This example searches among 13 crystals of three elements. The goal is a density of 7.4 g/cm³, within 0.4 g/cm³. Each run calculates one candidate with PBEsol in Quantum ESPRESSO.

For every candidate we already know the mean atomic mass. The table gives it.

```
candidate     structure  mean atomic mass (u)
IrRuGe         P6_3/mmc                 122.0
ScAuTe2           P-3m1                 124.3
Sc2CuAu          P4/mmm                  87.6
B2PN             Pmc2_1                  16.7
TaNb4N5              Cm                  62.3
Zr7HfC8            C2/m                  57.1
SiPbSb2            P3m1                 119.7
Mg3Br4F2         I4/mmm                  47.8
Ti3NbC4           Pm-3m                  35.6
TaNbRu2            P2/m                 119.0
CdSiN2             R-3m                  42.1
TiCoBi     half-Heusler                 105.3
Ta3NbC2            P3m1                 110.0
```

For crystals of three elements, earlier results link the two properties: a higher mean atomic mass mostly comes with a higher density. This tells us which candidate to try.

The first candidate is IrRuGe. Its density comes out as 14.6 g/cm³.

The value exceeds the target. Next is Mg3Br4F2, with a lower mean atomic mass, namely 47.8 u. The calculation gives 3.2 g/cm³.

Draw a straight line through the last two points. It meets the target near a mean atomic mass of 75.1 u. The closest remaining candidate is Sc2CuAu (87.6 u). The result is 8.2 g/cm³.

We are too high. A crystal with a lower mean atomic mass should help. TaNb4N5 has 62.3 u and gives 9.7 g/cm³.

For TaNb4N5 the value moved the wrong way. The rule of thumb fails here. The mean atomic mass alone does not decide the result. We continue. We are too high. A crystal with a lower mean atomic mass should help. Zr7HfC8 has 57.1 u and gives 7.5 g/cm³.

The search ends here, since this crystal is the one we looked for.